## Choosing from crystals that contain indium by band gap

Among 13 crystals that contain indium, the aim is one with a band gap of 0.280 eV, within 0.060 eV. Candidates are calculated one after another with LAK in VASP. The geometries come from a prior relaxation with PBEsol.

Each candidate's mean atomic mass is known beforehand and listed here.

| candidate | structure | mean atomic mass (u) |
|---|---|---|
| YSc2InN4 | I-4m2 | 44 |
| Mg2In4SbAs | Cc | 88 |
| Al3In2SbAs4 | R3m | 73 |
| GaIn7N8 | P3m1 | 62 |
| GaIn2N3 | P3m1 | 57 |
| GaIn3P4 | Amm2 | 67 |
| GaIn2Sb3 | Cm | 111 |
| Zr2AlIn2CdNi4 | Amm2 | 79 |
| In2AuSb3 | Cm | 132 |
| Ga2InBiO6 | P-3m1 | 56 |
| LaInRh2Pb | I4mm | 133 |
| Ga2In3Sb4As | Imm2 | 105 |
| Al2GaInN4 | P3m1 | 37 |

Earlier results for crystals that contain indium point to a rule that holds for most of them: a higher mean atomic mass goes with a smaller band gap. The candidates were picked on that basis. In2AuSb3 comes first. The calculation gives 0.000 eV. The result is below the target, so I took GaIn2Sb3, with a lower mean atomic mass of 111 u. It gives 0.288 eV. That meets the target of 0.280 eV, and the search stops after two runs.